Searching crystals that contain hafnium for a target band gap

The aim is to find, among 8 crystals that contain hafnium, a crystal whose band gap is 0.712 eV within 0.100 eV. We use PBEsol in Quantum ESPRESSO and calculate one candidate at a time.

Here are the mean nearest-neighbour distances of the candidates, from calculations done before.

| candidate | mean nearest-neighbour distance (Å) |
|---|---|
| HfTi3Si4 (Pm) | 2.488 |
| SrCaHf2O6 (P4mm) | 2.123 |
| HfSnO3 (R3m) | 2.064 |
| Ca4ZrHf3Te12 (P-1) | 2.904 |
| ZrHfSiGe (Pm) | 2.601 |
| Hf3Zn (Pmm2) | 2.966 |
| ZrHfSi2O8 (Immm) | 1.850 |
| Hf3TiNi4Si4 (P-43m) | 2.443 |

Earlier results for crystals that contain hafnium show that those with a larger mean nearest-neighbour distance mostly have a smaller band gap. This guides the choice of candidates.

1. We start with HfSnO3, which gives 2.656 eV.
2. Since the value is too high, we move to ZrHfSiGe, which has a larger mean nearest-neighbour distance (2.601 Å). The result is 0.000 eV.
3. A linear estimate from the last two results places the target near a mean nearest-neighbour distance of 2.457 Å. The closest remaining candidate is Hf3TiNi4Si4, with 2.443 Å. It gives 0.717 eV.

This crystal meets the target of 0.712 eV, so the search stops after three runs.